Using PBEsol in VASP 6.6.1, we calculate the maximum gap near the Fermi level of YAl2InN4 (P-42m) at several settings of the share of N replaced by C, looking for the one that gives 0.63 eV within 0.02 eV. Runs are available at 0, 6.25, 12.5 and 25 % and at no other settings.

To begin, we try 6.25 %. The result is 0.77 eV. The value is above the target, but a single run does not show the direction. A second run at 25 % gives 0.62 eV. We are now close enough to the target of 0.63 eV, and the search is complete after two runs. An interpolation between the runs puts the exact target of 0.63 eV at about 23.75 %.